**Strain along [100] under uniaxial stress as a control on the transverse strain of Mg2ZnO3 (I4/mmm)**

We ask at which strain along [100] under uniaxial stress the transverse strain of Mg2ZnO3 (I4/mmm) reaches 0.363 %, within 0.030 %, and answer this with calculations using LDA in SIESTA. We restrict the runs to -1.6, -0.8, +0.8 and +1.6 %, and no intermediate settings are computed.

A first run at +1.6 % returns -0.332 %.

The current result is too low, and a crystal that is stretched in one direction usually shrinks across it. The next run therefore uses -0.8 % and yields 0.174 %.

A linear estimate places the target at about -1.70 %. Taking the nearest available setting, -1.6 %, we obtain 0.350 %.

The value now falls within the tolerance, which ends the search after three runs.